**Setting the thickness of a film with (010) faces to hit a target mean nearest-neighbour distance for Hf2Ti2CN (Cmmm)**

The question was which thickness of a film with (010) faces brings the mean nearest-neighbour distance of Hf2Ti2CN (Cmmm) to 2.1171 Å, give or take 0.0020 Å. I answered it with SevenNet-l3i5 runs in SevenNet. Keep in mind that the settings are limited to 3.8, 7.6, 11.4 and 15.3 Å.

I started at 15.3 Å. That gave 2.1541 Å. My first run was at an end of the range. The value came out too high. That leaves settings on one side only, so I moved to 7.6 Å. It gives 2.1447 Å. Still short of the target, though the direction was right. I tried 3.8 Å next. The result was 2.1171 Å. So 3.8 Å does it, with 2.1171 Å. In total I needed three runs.